Tuning the mean nearest-neighbour distance of ZrAl (P4/mmm) by strain along [001] under uniaxial stress

Which strain along [001] under uniaxial stress gives ZrAl (P4/mmm) a mean nearest-neighbour distance of 2.932 Å, within 0.002 Å? Runs with LDA in VASP settle it. No setting other than -1.6, -0.8, 0, +0.8 and +1.6 % can be run.

At 0 %, the first result is 2.947 Å.
The current result is too high. Because stretching a crystal usually moves its atoms apart, the step goes to -0.8 %. It gives 2.940 Å.
A linear estimate based on the last two runs gives about -1.71 %. The closest setting available is -1.6 %, with 2.932 Å.
That meets the target 2.932 Å within the tolerance. Search complete after three runs.